# Tuning the effective hole mass of Na2Si2Se5 (Cmcm) by biaxial strain in the (100) plane

Calculations with PBEsol in GPAW are used to find the biaxial strain in the (100) plane at which the effective hole mass of Na2Si2Se5 (Cmcm) comes to 0.84 mₑ, to within 0.01 mₑ. Calculations are available only at -2.25, -1.5, -0.75 and 0 %.

Initially, a run is made at 0 %. It returns 0.91 mₑ.

A value that is too high at the very edge of the range leaves only one direction open. Accordingly, -0.75 % is tried next, with a result of 0.84 mₑ.

This satisfies the tolerance. The search therefore ends, having required two runs in total.